Here the question is which of 12 crystals that contain tin has a maximum zone-centre phonon frequency without LO shift of 704.7 cm⁻¹, within 30.0 cm⁻¹. To answer it, I calculate the maximum zone-centre phonon frequency without LO shift with MACE-MPA-0 in MACE 0.3.16, one crystal at a time.

The table shows the volume per atom of the candidates, taken from earlier calculations.

| candidate | structure | volume per atom (Å³) |
|---|---|---|
| Sn4C3O | R-3m | 14.0 |
| HfMn2SnO6 | R3 | 12.6 |
| ZrGe2Sn | P-4m2 | 29.7 |
| ScNbSn2O6 | P4/mmm | 13.9 |
| YSn3 | Cu3Au type | 26.3 |
| SiGeSn2S8 | Cmm2 | 21.7 |
| Sn4TeO7 | Pmm2 | 15.7 |
| Si4SnC5 | P3m1 | 11.6 |
| KAlSnO4 | P31c | 18.5 |
| MgSnP2 | I-42d | 25.2 |
| Sn3Se2S | P-3m1 | 26.8 |
| VSnS4 | Imma | 21.6 |

For crystals that contain tin, earlier results suggest that the maximum zone-centre phonon frequency without LO shift is mostly lower where the volume per atom is larger. I let this guide the search. For VSnS4, the first crystal I calculate, the result is 309.1 cm⁻¹. The result lies below the target. Next I take HfMn2SnO6, with a smaller volume per atom of 12.6 Å³, and obtain 682.0 cm⁻¹. This crystal meets the requirement, so no further candidates need to be checked.